The task is to find the biaxial strain in the (100) plane that brings the density of GaInSbAs (Pmm2) to 5.62 g/cm³, within 0.02 g/cm³. Each run is a calculation with PBE+D3 in GPAW 26.7.0. The choice of setting is limited. A run can be made at -2.4, -1.2, 0, +1.2 and +2.4 % only.

The search starts at 0 %, which gives 5.45 g/cm³.

The current value is too low. We recall that stretching a crystal usually lowers its density. This points to -2.4 % as the next setting, and the calculation gives 5.61 g/cm³.

This lies within the tolerance of the target, so the search ends.